Sought: a crystal among 10 crystals of three elements whose density is 8.6 g/cm³, within 0.2 g/cm³. The density is obtained with PBE in VASP, for one candidate at a time.

Below, the mean atomic mass, already known for every candidate, is listed.

<table>
<tr><th>candidate</th><th>structure</th><th>mean atomic mass (u)</th></tr>
<tr><td>AgAuSn2</td><td>P-3m1</td><td>135.6</td></tr>
<tr><td>Pd2BrN</td><td>P4_2</td><td>76.7</td></tr>
<tr><td>Pd2SiGe</td><td>Pm</td><td>78.4</td></tr>
<tr><td>SrZn2P2</td><td>P-3m1</td><td>56.1</td></tr>
<tr><td>Al4Ni3Pt</td><td>P4/mmm</td><td>59.9</td></tr>
<tr><td>VSiGe</td><td>I4mm</td><td>50.6</td></tr>
<tr><td>V2W3N5</td><td>P-6m2</td><td>72.3</td></tr>
<tr><td>CoCu2Ag</td><td>Pmmm</td><td>73.5</td></tr>
<tr><td>CsMn2B2</td><td>I4/mmm</td><td>52.9</td></tr>
<tr><td>SrNbO3</td><td>cubic perovskite</td><td>45.7</td></tr>
</table>

Among crystals of three elements, a higher mean atomic mass has mostly been found together with a higher density in earlier results, and the selection was guided accordingly. The first candidate is AgAuSn2, and its density comes out as 9.4 g/cm³. A crystal with a lower mean atomic mass is required, as the last value is too high. Pd2BrN, whose mean atomic mass is 76.7 u, yields 6.1 g/cm³. The last value lies below the target. Moving to a higher mean atomic mass, Pd2SiGe (78.4 u) is calculated, and 8.5 g/cm³ is obtained. The target 8.6 g/cm³ is thereby met, so this crystal was taken as the one looked for.